# Tuning the Young's modulus of Sc3AlN4 (Pmmm) by share of Sc replaced by In

The question is which share of Sc replaced by In gives Sc3AlN4 (Pmmm) a Young's modulus of 273 GPa, allowing a deviation of 2 GPa. I answer it with VASP, at the PBE level. I can only run calculations at the following settings: 0, 33.3, 66.7 and 100 %.

The first run, at 100 %, gives 268 GPa.

I began at an extreme setting, and the value came out too low. That leaves the settings on a single side, and of these I take 66.7 % next. The result is 273 GPa.

This result lies close enough to 273 GPa, and the search ends after two runs.